Identifying a crystal with a specified elastic constant C44 among crystals of space group R-3

The question is which of 12 crystals of space group R-3 has an elastic constant C44 within 4.0 GPa of 37.0 GPa. SevenNet-l3i5 calculations in SevenNet 0.13.0 are done for one candidate at a time.

For each candidate, the mean nearest-neighbour distance is already known from earlier calculations and is shown in the table.

| candidate | mean nearest-neighbour distance (Å) |
|---|---|
| Li2NbSbO6 | 2.01 |
| Li2TaNbS6 | 2.46 |
| Li2NbVS6 | 2.39 |
| Li2NbBiO6 | 2.00 |
| Sc4Ti3O12 | 2.00 |
| La2YAlO6 | 2.07 |
| Li2NbAsO6 | 1.90 |
| Al3GaSe6 | 2.56 |
| VAl3O6 | 1.89 |
| Li2NbVO6 | 1.93 |
| Lu2CdSiO6 | 1.95 |
| NiMo6Te8 | 2.69 |

The choice was guided by earlier results for crystals of space group R-3, in which a larger mean nearest-neighbour distance mostly comes with a lower elastic constant C44. The first candidate is Li2NbAsO6, with an elastic constant C44 of 118.0 GPa. The value is above the target, and Al3GaSe6, with a larger mean nearest-neighbour distance of 2.56 Å, is tried next. It gives 14.1 GPa. From the last two results, a linear estimate gives roughly 2.41 Å for the mean nearest-neighbour distance. The candidate left that comes nearest is Li2NbVS6 (2.39 Å). It gives 41.8 GPa. A straight line through the last two results puts the target at a mean nearest-neighbour distance of about 2.42 Å. Of the crystals left, Li2TaNbS6 comes nearest, at 2.46 Å, and gives 39.4 GPa. Since the result agrees with 37.0 GPa, this crystal is the one that was looked for.